The goal is a mean nearest-neighbour distance of 2.3913 Å, within 0.0100 Å, among 14 crystals that contain phosphorus. Each candidate is calculated in turn, using PBEsol in VASP 6.6.1.

The candidates and their known mean atomic masses are as follows.

```json
[
  {"candidate": "SrFe2P2", "structure": "I4/mmm", "mean atomic mass (u)": 52.25},
  {"candidate": "NaLiFe2P2", "structure": "P4mm", "mean atomic mass (u)": 33.93},
  {"candidate": "Ga4InAsP4", "structure": "R3m", "mean atomic mass (u)": 59.25},
  {"candidate": "Mn4CdP4S", "structure": "I4/mmm", "mean atomic mass (u)": 48.81},
  {"candidate": "Ga2InBiP2", "structure": "P3m1", "mean atomic mass (u)": 87.53},
  {"candidate": "Ti3P2N2", "structure": "P2_1/m", "mean atomic mass (u)": 33.37},
  {"candidate": "In4SbAs2P", "structure": "I-4", "mean atomic mass (u)": 95.23},
  {"candidate": "Ga5SbP4", "structure": "I-4m2", "mean atomic mass (u)": 59.43},
  {"candidate": "In5SbP4", "structure": "R3m", "mean atomic mass (u)": 81.98},
  {"candidate": "AlTlAsP", "structure": "R3m", "mean atomic mass (u)": 84.31},
  {"candidate": "AlGa7In4As6P6", "structure": "P1", "mean atomic mass (u)": 67.07},
  {"candidate": "ScInPN", "structure": "R3m", "mean atomic mass (u)": 51.19},
  {"candidate": "Al4SbAsP2", "structure": "Pmm2", "mean atomic mass (u)": 45.82},
  {"candidate": "LiCu4Bi2P", "structure": "P4/mmm", "mean atomic mass (u)": 88.76}
]
```

Guiding the search is a trend seen earlier in crystals that contain phosphorus, whose members with a higher mean atomic mass mostly show a larger mean nearest-neighbour distance.

The first candidate is AlGa7In4As6P6, with a mean nearest-neighbour distance of 2.4310 Å. The value lies above the target. Next is Ga5SbP4, whose mean atomic mass of 59.43 u is lower, and it gives 2.3936 Å. This crystal is the one sought, so the search ends after two runs.